Determination of the strain along [11-20] under uniaxial stress that yields a target transverse strain in SiO2 (P6_422)

For SiO2 (P6_422), the strain along [11-20] under uniaxial stress is sought at which the transverse strain comes to 0.165 %, with a tolerance of 0.030 %. The runs are non-SCC DFTB calculations performed in DFTB+ 25.1. The set of settings at which runs are possible is limited to -1, -0.5, +0.5 and +1 %.

A first calculation at +0.5 % gives -0.164 %.

The current value is too low. It is known that a crystal that is stretched in one direction usually shrinks across it. The search therefore moves to -1 %, which yields 0.331 %.

A straight line through the last two runs reaches the target at about -0.50 %. The nearest available setting, -0.5 %, gives 0.166 %.

Since this is within the tolerance, the search terminates here, having required three runs.